The question here is at which biaxial strain in the (010) plane the mean nearest-neighbour distance of Si3Ge4Sn (Amm2) reaches 2.3986 Å, within 0.0010 Å. Calculations with PET-OMAD-S in UPET 0.3.1 are used to answer it. Only the settings -3, -2, -1 and 0 % were available for the runs.

Starting at -1 %, the calculation gives 2.4150 Å. It is known that stretching a crystal usually moves its atoms apart. With the present value too high, the next run therefore uses -3 %, which yields 2.3979 Å. The tolerance is satisfied at this point, which concludes the search. Between the runs, interpolation places exactly 2.3986 Å at about -2.92 %.